### Target lattice parameter a for PtN2 (Pa-3): a search over share of N replaced by As

At which share of N replaced by As does the lattice parameter a of PtN2 (Pa-3) come to 5.99 Å, within 0.04 Å? Calculations with PBEsol, run in VASP 6.6.1, are used to settle this. The available settings are 0, 50, 87.5 and 100 %, and runs at any other setting are not possible.

A first calculation at 0 % yields 4.80 Å. With the starting setting at the edge of what is available and its result below the target, the search can only proceed in one direction. It moves to 87.5 %, where the calculation returns 5.88 Å.

Drawing a straight line through the two most recent results puts the target near 96 %, so the next run uses the closest available setting, 100 %, and obtains 5.98 Å. With this, the target of 5.99 Å is met within the tolerance, and no further runs are needed.